## Matching a required maximum zone-centre phonon frequency without LO shift among crystals with the half-Heusler structure

Here the task is to find, among 11 crystals with the half-Heusler structure, a crystal with a maximum zone-centre phonon frequency without LO shift of 203.6 cm⁻¹, within 4.0 cm⁻¹. The maximum zone-centre phonon frequency without LO shift is calculated in ABINIT 10.8.3 with PBE, candidate by candidate.

For each candidate the bulk modulus is already known from earlier work of this kind and appears in the table that follows.

```
candidate  bulk modulus (GPa)
AlInAu                     78
ScNiSb                    105
TiNiGe                    145
ScPtSb                    113
ZrCoP                     166
ZrCoAs                    151
TaFeSb                    174
NbFeSb                    165
AlInHg                     41
HfNiGe                    143
NaLiS                      33
```

The choice of candidates rests on earlier results for crystals with the half-Heusler structure: in these, a higher bulk modulus usually comes with a higher maximum zone-centre phonon frequency without LO shift.

1. The search starts with HfNiGe, which gives 236.7 cm⁻¹.
2. Since the value is too high, ScNiSb is chosen next for its lower bulk modulus of 105 GPa. It yields 233.5 cm⁻¹.
3. To bring the value down, a crystal with a lower bulk modulus is needed. AlInAu, with 78 GPa, gives 180.2 cm⁻¹.

After three runs, the search closes without a crystal of the required kind. The rule applied throughout, together with the values obtained, points to a bulk modulus between 78 GPa and 105 GPa, yet no remaining candidate lies in that range. Of the computed crystals, AlInAu comes nearest, with 180.2 cm⁻¹.